Setting the mean nearest-neighbour distance of TiTaCo6 (P4/mmm) by variation of shear strain between [110] and [001]

For TiTaCo6 (P4/mmm), the shear strain between [110] and [001] was sought at which the mean nearest-neighbour distance equalled 2.485 Å to within 0.001 Å. The mean nearest-neighbour distance was calculated with r2SCAN using VASP. No settings other than 0, +1.12, +2.25 and +3.38 % could be used for the runs.

At 0 %, the initial calculation yielded 2.513 Å. Because the opening run sat at an extreme of the range and its result exceeded the target, the search continued from the one side left open. Setting +1.12 % was tried next and yielded 2.505 Å.

A linear estimate put the target at approximately +3.9 %. The closest setting that could be used was +3.38 %, where the result was 2.485 Å. The value was within the tolerance, so the search concluded after three runs.